Search over 13 crystals of space group Ccce for a lattice parameter b of 12.11 Å, within 0.04 Å. Method: MACE-MPA-0. Program: MACE 0.3.16. One candidate per run. For every candidate, the mean atomic mass is already known. It is listed below.

| candidate | mean atomic mass (u) |
|---|---|
| AuSn4 | 134 |
| InAg4 | 109 |
| IrSn4 | 133 |
| In4Ni | 104 |
| In4Au | 131 |
| CuSb4 | 110 |
| PtPb4 | 205 |
| NiSn4 | 107 |
| In4Cu | 105 |
| Al4Cu | 34 |
| AuGe4 | 97 |
| PtSn4 | 134 |
| PdPb4 | 187 |

Earlier results for crystals of space group Ccce show that a higher mean atomic mass mostly goes with a larger lattice parameter b. This guides the choice.

1. Starting with IrSn4 gives a lattice parameter b of 11.51 Å.
2. The result is below the target. PdPb4 has a higher mean atomic mass (187 u) and is tried next. It gives 12.24 Å.
3. Above the target. A lower mean atomic mass is needed, so AuSn4 comes next, with 134 u. Its result is 12.08 Å.

This is the crystal searched for. The search ends.